We want to find the share of Ge replaced by Si at which Ge2N2O (Cmc2_1) attains a lattice parameter b of 5.63 Å, to within 0.01 Å. This is done with a series of calculations using MACE-MPA-0 in MACE. Runs can be made at 0, 25, 50, 75 and 100 %, but not at values in between or beyond these.

A first calculation at 25 % returns 5.75 Å. The result is too high, but a single run leaves the direction open. A second calculation at 0 % gives 5.81 Å.

The linear estimate based on the two most recent runs is about 75 %. Since 75 % is the nearest setting available, we calculate there and find 5.62 Å. That is within the tolerance around the target of 5.63 Å, which brings the search to an end.